# Matching a required mean nearest-neighbour distance among crystals of space group P6_3/mmc

Calculations with PET-OMat-S in UPET, made for one candidate at a time, are to find which of 11 crystals of space group P6_3/mmc has a mean nearest-neighbour distance of 2.589 Å, within 0.030 Å.

For all candidates, the mean atomic mass is known beforehand. It is listed below.

```
candidate  mean atomic mass (u)
NaCoO2                    28.48
AlAuO2                    63.99
Pt2Ge                    154.26
Nb4VSe8                   81.10
ScInCu                    74.44
SrTiO3                    36.70
Nb2MnCo3                  69.59
InN                       64.41
Hf2SnC                   121.93
Au3Sn                    177.41
Rb3Bi                    116.35
```

Among crystals of space group P6_3/mmc, a higher mean atomic mass has mostly gone together with a larger mean nearest-neighbour distance in earlier results, and the choice of candidates follows this trend.

First, InN is calculated. Its mean nearest-neighbour distance comes out as 2.376 Å. The value falls short of the target, so the search moves to a higher mean atomic mass, taking Nb4VSe8 (81.10 u). Its result is 2.569 Å. This crystal meets the target, and the search ends after two runs.